### Finding the pressure that gave LuSc2AlO6 (P-6m2) a set lattice parameter c

Task: find the pressure at which the lattice parameter c of LuSc2AlO6 (P-6m2) reached 11.62 Å, within 0.01 Å. Calculations were run with r2SCAN in the unnamed plane-wave code. Runs were possible only at 0, 1.5, 3 and 6 GPa.

The series began at 0 GPa, with a result of 11.78 Å. Since the value was too high and pressure usually shortens the lattice parameters, the setting was moved to 3 GPa. That run gave 11.70 Å. From a straight line through the last two points, the target lay at about 6.0 GPa. At 6 GPa, the nearest available setting, the result was 11.62 Å. The result lay within the tolerance, so the search stopped there.

The table below records every run, in the order in which it was carried out.

| pressure (GPa) | c (Å) |
|---|---|
| 0 | 11.78 |
| 3 | 11.70 |
| 6 | 11.62 |